Choosing the share of Ti replaced by Hf for a target lattice parameter c in TiN (WC type)

Our goal here: a lattice parameter c of 2.88 Å for TiN (WC type), within 0.01 Å, by choosing the right share of Ti replaced by Hf. All runs are done with SevenNet-0 in SevenNet. The available settings are 0, 33.3, 66.7 and 100 %. Nothing in between can be computed.

At 33.3 %, our first calculation gives 2.80 Å. Since the value is too low and one run gives no direction, we try 0 % next, which gives 2.74 Å. From the last two runs, a linear estimate puts the target at roughly 78 %. We run at 66.7 %, as close as we can get, and obtain 2.85 Å. Fitting a straight line to the last two points gives about 85 %. The closest setting we can use is 100 %, with a result of 2.88 Å. That falls within the tolerance, so the search is finished.